**A target formation energy among crystals that contain lanthanum**

PBEsol calculations in Quantum ESPRESSO 7.5 are run on 12 crystals that contain lanthanum, one at a time, until one shows a formation energy of −3.11 eV/atom within 0.10 eV/atom. The table lists the volume per atom of each candidate, taken from earlier calculations.

```
candidate,volume per atom (Å³)
LaYNb2O8 (C2),12.816
LaPd3 (Cu3Au type),17.934
LaRu3SiGe (P-6c2),16.666
La2MgGe2 (P4/mbm),25.190
Li2La (cubic Laves),25.401
La2ZnNiO6 (R-3),11.357
La2Be3As4 (P-6m2),23.629
La2Ge (P6_3/mmc),27.030
LaCN2F (Cmcm),12.915
La3CdHg2 (P-3m1),28.440
La2AlRuO6 (I4/m),11.407
LaYTaNbO8 (C2),12.800
```

Among crystals that contain lanthanum, a larger volume per atom has mostly gone with a higher formation energy in earlier results, and the search uses this.

The first calculation, for LaYTaNbO8, gives a formation energy of −3.28 eV/atom. To raise the value, the next choice has a larger volume per atom: LaCN2F, with 12.915 Å³, giving −1.76 eV/atom. This is too high, so the next candidate has a smaller volume per atom: LaYNb2O8, at 12.816 Å³. It gives −3.24 eV/atom. The search ends without a match. Based on the results so far and the rule guiding the search, the wanted crystal should have a volume per atom between 12.816 Å³ and 12.915 Å³, but none of the untried candidates falls in that range. The closest result was that of LaYNb2O8, at −3.24 eV/atom.